# Selecting a crystal from crystals that contain zinc by its maximum zone-centre phonon frequency without LO shift

A maximum zone-centre phonon frequency without LO shift of 212.88 cm⁻¹, within 4.00 cm⁻¹, is the target. The 9 candidates are crystals that contain zinc, and each is calculated individually with PET-OMAD-S in UPET 0.3.1. The mean atomic mass of each candidate is already known and listed below.

| candidate | structure | mean atomic mass (u) |
|---|---|---|
| Zn3Te2Se | P3m1 | 88.39 |
| ZnCuAgGeS4 | I-4 | 54.71 |
| Zn4TeSe3 | P-43m | 78.25 |
| MgZnTe2 | P-4m2 | 86.22 |
| ZnGa2Se4 | I-4 | 74.39 |
| Zn5Te2SeS2 | I-4m2 | 72.52 |
| Zn3HgTe2Se2 | P3m1 | 101.23 |
| ZnIn2S4 | I-4 | 60.47 |
| Mg2Zn2Te3Se | R3m | 80.14 |

Among crystals that contain zinc, a higher mean atomic mass mostly goes with a lower maximum zone-centre phonon frequency without LO shift, as earlier results show. The search uses this to choose the next candidate.

1. The first candidate is Zn5Te2SeS2. Its maximum zone-centre phonon frequency without LO shift comes out as 296.02 cm⁻¹.
2. Since the result lies above the target, a crystal with a higher mean atomic mass is taken next: Zn3Te2Se, at 88.39 u, which gives 214.63 cm⁻¹.

With this result, the target of 212.88 cm⁻¹ is met within the tolerance. The crystal sought has thus been found.